The task is to pick from 10 crystals that contain nitrogen the one whose band gap comes within 0.08 eV of 3.91 eV. Calculations with LDA in GPAW 26.7.0 are run for one candidate at a time. We start from structures that had already been relaxed with r2SCAN.

Before any calculation, the mean atomic mass of all candidates is known. It is listed below.

```
candidate          mean atomic mass (u)
Ga3InN4 (P3m1)                     47.5
YScB4N6 (Cm)                       21.8
NaN3 (R-3m)                        16.3
Na4MnSN2 (P4/mmm)                  25.9
In3P2N (Pm)                        70.1
Ga5BSb2N4 (P3m1)                   54.9
GaBAsN (Pmn2_1)                    42.4
Al2PN (P-3m1)                      24.7
YAl2GaN4 (Pm)                      33.6
TaNb5N6 (P-6m2)                    60.8
```

For crystals that contain nitrogen, earlier results indicate that mean atomic mass and band gap mostly run against each other. A higher mean atomic mass tends to mean a smaller value of band gap, and we let this steer the search.

We start with YScB4N6, for which the calculation gives 2.05 eV. This is too low, so we turn to a crystal with a lower mean atomic mass: NaN3, whose mean atomic mass is 16.3 u. It gives 3.87 eV. NaN3 meets the target with 3.87 eV, after two runs.